We ask at which share of O replaced by S the mean nearest-neighbour distance of AlCuO2 (R-3m) reaches 2.028 Å, within 0.020 Å, and answer with r2SCAN calculations in the unnamed plane-wave code. We treat the settings as a discrete list: 0, 25, 50, 75 and 100 %. A run at any value outside this list is not possible.

The first run, at 100 %, gives 2.202 Å.

Our first choice is the setting at one end of the range, and the result is too high. Only one side is left to search. We continue with 75 %, which gives 2.095 Å.

A straight line through the last two runs reaches the target at about 59 %. The nearest available setting is 50 %, which gives 2.030 Å.

This result meets the target within the tolerance, and the search ends.

All runs from the steps above appear below, listed in the order we made them.

| share replaced (%) | mean nearest-neighbour distance (Å) |
|---|---|
| 100 | 2.202 |
| 75 | 2.095 |
| 50 | 2.030 |